**Which of the crystals that contain titanium has the wanted volume per atom?**

This example searches 12 crystals that contain titanium for a volume per atom of 11.281 Å³, within 0.200 Å³. Using VASP with HSE06, we calculate the candidates one by one.

Each candidate's mean atomic mass is known in advance. The values are as follows.

```
candidate,mean atomic mass (u)
CdTiO3 (I4/mcm),41.65
TiO2 (I4_1/amd),26.62
BaTiSe3 (P4mm),84.42
BaTiO3 (cubic perovskite),46.64
Ti2PdPtGe2 (P-4m2),90.42
SrTiO3 (R-3c),36.70
SrCaTi2O6 (P4/mmm),31.94
TiSi (CsCl type),37.98
Ba2ZrTiO6 (P4/mmm),50.97
Sr2HfTiO6 (I4/m),49.76
TiSn3O8 (Immm),44.33
La2MgTiO6 (R-3),44.60
```

Among crystals that contain titanium, earlier results show a general pattern: where the mean atomic mass is higher, the volume per atom is mostly larger as well. This helps guide the search.

1. We begin with TiSn3O8. Its volume per atom comes out as 11.625 Å³.
2. This is too high, so a crystal with a lower mean atomic mass comes next: TiSi, with 37.98 u. It gives 14.681 Å³.
3. The result for TiSi moved away from the target, against the rule of thumb. So the mean atomic mass is not all that counts. The search continues. To bring the value down, the search moves to a lower mean atomic mass and takes SrCaTi2O6 (31.94 u), which gives 11.608 Å³.
4. A linear estimate from the two most recent results suggests a mean atomic mass of roughly 31.30 u. The closest candidate left is TiO2, at 26.62 u, which yields 11.326 Å³.

That is close enough to 11.281 Å³, and the search ends with this crystal.